We determine the thickness of a film with (100) faces at which FeCoB2 (Pmn2_1) attains a maximum atomic spin moment of 2.07 μB to within 0.01 μB, using WC in SIESTA. All structures had been relaxed with PBE prior to these calculations. No setting other than 4.5, 6, 7.5 and 9 Å can be sampled.

A first calculation at 6 Å returns 2.12 μB.

With the result above the target and only one point available, a run at 7.5 Å tests the direction. It returns 2.21 μB.

The wrong direction was taken, so the next run lies on the other side, at 4.5 Å. It gives 2.07 μB.

This value falls inside the tolerance, which concludes the search.